### Screening crystals of three elements for a chosen elastic constant C11

The question in this part is which of 10 crystals of three elements has an elastic constant C11 of 265.55 GPa, within 9.00 GPa, where the elastic constant C11 is calculated for one candidate at a time with PBEsol in GPAW.

The following table summarises the volume per atom of each candidate as known from earlier calculations.

| candidate | volume per atom (Å³) |
|---|---|
| Na3BiSe4 (I-43m) | 25.7 |
| NaReO4 (I4_1/amd) | 16.5 |
| InCuPt2 (P4/mmm) | 15.2 |
| LuNiBi (half-Heusler) | 20.9 |
| Ge3Sn2C (P3m1) | 22.3 |
| Hg6TeS5 (P31m) | 26.9 |
| KMgSb (P4/nmm) | 31.0 |
| Si7SnC8 (F-43m) | 11.0 |
| Sr3BiN (Pm-3m) | 27.8 |
| Ba3As2S8 (P-3m1) | 25.9 |

Previous results for crystals of three elements reveal a tendency for a larger volume per atom to accompany a lower elastic constant C11, and the candidates were chosen with this in mind. The first calculation was done for KMgSb, and the result is 57.26 GPa. The value is below the target, so the search moves to a candidate with a smaller volume per atom. This is NaReO4, whose volume per atom is 16.5 Å³, and it gives 40.67 GPa. The value for NaReO4 moved away from the target instead of toward it, so the volume per atom is not the whole story, and further candidates were tried. Since the result is too low, I chose a crystal with a smaller volume per atom next, namely Si7SnC8 (11.0 Å³), and it gives 355.94 GPa. This is too high, so the next candidate should have a larger volume per atom: InCuPt2, with a volume per atom of 15.2 Å³, which gives 262.87 GPa. As this falls within the allowed deviation from 265.55 GPa, this crystal is the one that was sought, and the search stopped here.